Question: which pressure gives Mo4SeS7 (P3m1) a lattice parameter c of 23.863 Å, to within 0.040 Å? Runs with MACE 0.3.16 at the MACE-MPA-0+D3(BJ) level settle it. Runs are available only at 0, 1, 2, 3 and 4 GPa.

At 0 GPa, the starting value is 24.594 Å. The current value is too high. Pressure usually shortens the lattice parameters, so 1 GPa is the next choice, and it gives 24.348 Å.

A straight line through the last two runs reaches the target near 3.0 GPa. The nearest available setting, 3 GPa, gives 23.997 Å. A linear estimate from the last two runs puts the target at about 3.8 GPa, so we run the closest setting, 4 GPa, and get 23.854 Å. With 23.854 Å at 4 GPa, the target of 23.863 Å is met after four runs.